Calculations with r2SCAN in VASP are used to find at which biaxial strain in the (0001) plane the mean nearest-neighbour distance of VB2 (P6/mmm) comes to 1.8723 Å, within 0.0020 Å. Calculations can be done at -3, -2, -1 and 0 % only.

The search begins at −1 %, which gives 1.8994 Å. The value so far is too high. Since stretching a crystal usually moves its atoms apart, the next setting is −2 %. It gives 1.8854 Å. From a straight line through the last two points, the target lies at about −2.9 %. The run at −3 % gives 1.8715 Å. That is close enough to 1.8723 Å. No further runs are needed.